Search over 11 sheets that contain titanium. Target ionisation energy: 6.17 eV within 0.06 eV. Each candidate is a separate PBE calculation in CP2K.

The mean nearest-neighbour distance of each candidate is known from earlier calculations. The table below lists them.

```
candidate   mean nearest-neighbour distance (Å)
TiPtSe4                                  2.5574
TiCdCl6                                  2.4071
ZrTiSe2S2                                2.5124
TiSe2                                    2.5686
Ti3Se5S                                  2.4994
HfTiSe2S2                                2.5113
TiSeS                                    2.4886
Hf2TiSe3S3                               2.5217
TiSn2S6                                  2.5147
TiTeSe                                   2.6390
TiSn2Se6                                 2.6580
```

Guide for this search: among sheets that contain titanium, those with a larger mean nearest-neighbour distance mostly have a lower ionisation energy. This comes from earlier results.

1. Candidate 1 is TiTeSe. The calculated ionisation energy is 5.56 eV.
2. Too low. So the next pick has a smaller mean nearest-neighbour distance. TiSe2, with 2.5686 Å, gives 6.20 eV.

The target was 6.17 eV. This crystal meets it. No further candidates are needed.